## Finding the biaxial strain in the (010) plane that gives Ta2PN2Cl (Pc) a chosen in-plane stress

The target is an in-plane stress of 4.7 GPa for Ta2PN2Cl (Pc), with a tolerance of 0.6 GPa. Runs with PBE in VASP are made at different values of the biaxial strain in the (010) plane until it is met. Runs can be carried out at -2, -1, +1 and +2 %, and at no other setting.

The search begins at −1 %, which yields −2.9 GPa. Because more stretching needs more tensile stress, the search can respond to a value that is too low in a definite way. It continues with +1 %. That run gives 2.6 GPa. A linear estimate based on the two most recent runs gives about +1.8 %. The nearest setting available is +2 %, and the result there is 5.0 GPa. This lies within the tolerance of the target, and the search ends.